# Selection of crystals of space group R3 by minimum direct gap

The task is to identify which of 11 crystals of space group R3 has a minimum direct gap of 0.70 eV, within 0.10 eV. The minimum direct gap is calculated for one candidate at a time with r2SCAN in VASP. Prior to these calculations, all structures were relaxed with PBEsol. Each candidate is listed below together with its known mean atomic mass.

```
candidate  mean atomic mass (u)
LiZr2BiO6                  49.4
AlIn3O6                    46.7
TiWH2O6                    33.0
Al3InO6                    29.2
Si3Pb3N8                   58.4
LiHf2BiO6                  66.9
LiTi2BiO6                  40.8
Cd2SiSnO6                  46.8
RbLiBi2O6                  60.6
NaLiBi2O6                  54.4
Ru4Si3Ge                   70.1
```

For crystals of space group R3, earlier results indicate that the minimum direct gap is mostly smaller where the mean atomic mass is higher. This trend is used to select the next candidate. The search begins with RbLiBi2O6. Its minimum direct gap is calculated as 0.22 eV. Since the result falls short of the target, the next candidate should have a lower mean atomic mass. This is NaLiBi2O6 (54.4 u), which gives 0.91 eV. The linear estimate based on the last two results corresponds to a mean atomic mass of approximately 56.3 u. The next candidate is therefore Si3Pb3N8, with 58.4 u, which gives 0.64 eV. The crystal sought has thus been found after three runs.